Calculations with PBEsol in GPAW with local orbitals are used to search 10 crystals that contain zinc. The target is an effective hole mass of 0.375 mₑ, with a tolerance of 0.020 mₑ. One candidate is calculated at a time. The crystal structures had been relaxed beforehand with r2SCAN.

We begin with known results. Earlier calculations provide the band gap of each candidate, as listed below.

| candidate | band gap (eV) |
|---|---|
| Zn2Pb2Se3S (Pm) | 0.9 |
| Zn2Cd2Se3S (Pm) | 0.8 |
| ZnS (P6_3mc) | 2.0 |
| Zn5Te4Se (Cm) | 1.0 |
| MgZn3SeS3 (Pm) | 1.9 |
| Zn4SeS3 (Pmm2) | 1.7 |
| ZnCd2Te2Se (Imm2) | 0.5 |
| MgZnHgS3 (P3m1) | 0.8 |
| Mg2Zn2SeS3 (Pmm2) | 2.1 |
| ZnHgS2 (Cm) | 0.4 |

We draw on earlier results for crystals that contain zinc. In these, a larger band gap usually comes with a larger effective hole mass. The search is guided accordingly. The starting candidate is Zn2Cd2Se3S. The value obtained is 0.237 mₑ. This is too low. The next candidate should have a larger band gap. We take Zn5Te4Se, with a band gap of 1.0 eV. It gives 0.193 mₑ. Contrary to the guide, Zn5Te4Se took us further from the target. Evidently the band gap does not decide everything. We go on. Since the value lies below the target, MgZn3SeS3 is chosen next for its larger band gap of 1.9 eV. It yields 0.379 mₑ. This crystal meets the requirement, and the search ends.